Searching crystals that contain magnesium for a target volume per atom

The task is to find a crystal with a volume per atom of 24.4 Å³, within 0.6 Å³, among 11 crystals that contain magnesium. Calculations run one by one with MACE-MPA-0 in MACE. Candidates and their known mean atomic mass:

```json
[
  {"candidate": "Mg3ZnSe2S2", "structure": "P3m1", "mean atomic mass (u)": 45},
  {"candidate": "Mg2NiTe3", "structure": "P6_322", "mean atomic mass (u)": 82},
  {"candidate": "MgCd2Te3", "structure": "Pm", "mean atomic mass (u)": 105},
  {"candidate": "MgZnCd2Se4", "structure": "I-4", "mean atomic mass (u)": 79},
  {"candidate": "Mg4Se3S", "structure": "Pm", "mean atomic mass (u)": 46},
  {"candidate": "MgO", "structure": "zinc blende", "mean atomic mass (u)": 20},
  {"candidate": "MgBe3", "structure": "P-6m2", "mean atomic mass (u)": 13},
  {"candidate": "SrMgS2", "structure": "P4/mmm", "mean atomic mass (u)": 44},
  {"candidate": "MgNi2Ge", "structure": "Heusler", "mean atomic mass (u)": 54},
  {"candidate": "MgZnCd2Se4", "structure": "P222_1", "mean atomic mass (u)": 79},
  {"candidate": "MgZrO3", "structure": "R3c", "mean atomic mass (u)": 33}
]
```

Among crystals that contain magnesium, a higher mean atomic mass mostly goes with a larger volume per atom. This is known from earlier results. The search uses it to pick candidates.

Candidate 1 is Mg4Se3S. The calculated volume per atom is 26.2 Å³. The result is above the target. SrMgS2 has a lower mean atomic mass (44 u) and is tried next. It gives 23.5 Å³. Too low. So the next pick has a higher mean atomic mass. Mg3ZnSe2S2, with 45 u, gives 24.4 Å³. This crystal fits. The search is complete after three runs.